This section finds the strain along [0001] under uniaxial stress that gives MgZnSe2 (P3m1) a volume per atom of 25.393 Å³. The tolerance is 0.020 Å³. PBE calculations in Quantum ESPRESSO 7.5 are used. Only the settings 0, +0.75, +1.5 and +2.25 % can be used.

We start at 0 %. The result is 25.172 Å³.

The current result is too low. It is known that stretching a crystal usually gives it more volume. This points to +1.5 %, which gives 25.347 Å³.

The direction was right, the step too short. We continue to +2.25 % and get 25.436 Å³.

+1.5 % and +2.25 % are neighbours, and the target of 25.393 Å³ falls between their results. Neither is within the tolerance. No setting meets the target. The nearest result is 25.436 Å³, from +2.25 %. Linear interpolation puts the target at about +1.89 %.